**Which of the crystals that contain copper has the wanted mean nearest-neighbour distance**

Here the candidates are 12 crystals that contain copper, and the target is a mean nearest-neighbour distance of 2.49 Å within 0.02 Å. We compute it with PBEsol in VASP for one crystal at a time. Below is the mean atomic mass of each candidate, known before the search starts.

| candidate | mean atomic mass (u) |
|---|---|
| Al4NiCuRhRu (Pm) | 54 |
| CdCu2PbTe4 (I-42m) | 120 |
| CuAg (P2_1/m) | 86 |
| Cu5AgSn2 (Pmm2) | 83 |
| Co2NiCu2 (P3m1) | 61 |
| CoCuO4 (Cmmm) | 31 |
| Zn2CuAu (Heusler) | 98 |
| VCu2 (Immm) | 59 |
| Al8Ni5Cu2Ir (Cmmm) | 52 |
| InCuSn2 (P4/mmm) | 104 |
| Al4Cu (Immm) | 34 |
| Ga2Cu2SeS3 (C2) | 55 |

For crystals that contain copper, earlier results suggest a simple rule: a higher mean atomic mass usually means a larger mean nearest-neighbour distance. We let this rule steer the search. The first candidate is Al4NiCuRhRu, and its mean nearest-neighbour distance comes out as 2.52 Å. That is too high, so the next candidate has a lower mean atomic mass: Al8Ni5Cu2Ir, with 52 u. It gives 2.50 Å. This crystal matches the target of 2.49 Å, and the search ends after two runs.